We look for the biaxial strain in the (100) plane that gives Ti2Nb2CN3 (Pmmm) a volume per atom of 10.26 Å³, within 0.02 Å³, using PET-OMAD-S calculations in UPET. Keep in mind that calculations are possible at -1, 0, +1 and +2 % only.

At 0 %, the first run gives 10.13 Å³.

So far the result is too low, and it is known that stretching a crystal usually gives it more volume. The search therefore continues with +1 % and obtains 10.26 Å³.

With this, the result is within the tolerance and we stop after two runs.